### Tuning the minimum direct gap of Si3Ge2 (C2/m) by strain along [010] under uniaxial stress

For Si3Ge2 (C2/m), the strain along [010] under uniaxial stress that gives a minimum direct gap of 0.690 eV, within 0.010 eV, is sought with PBE calculations in PySCF. The search is limited to runs at -3, -2, -1 and 0 %.

A first calculation at 0 % yields 0.884 eV. The first run used the extreme setting and gave a value that is too high, so only settings on one side remain. The next is −1 %, which gives 0.857 eV. The step helped but fell short. A run further on, at −3 %, yields 0.693 eV. This is within tolerance of the target, 0.690 eV, and the search ends after three runs.

Table of runs, in order of execution:

```json
[
  {"strain (%)": 0, "minimum direct gap (eV)": 0.884},
  {"strain (%)": -1, "minimum direct gap (eV)": 0.857},
  {"strain (%)": -3, "minimum direct gap (eV)": 0.693}
]
```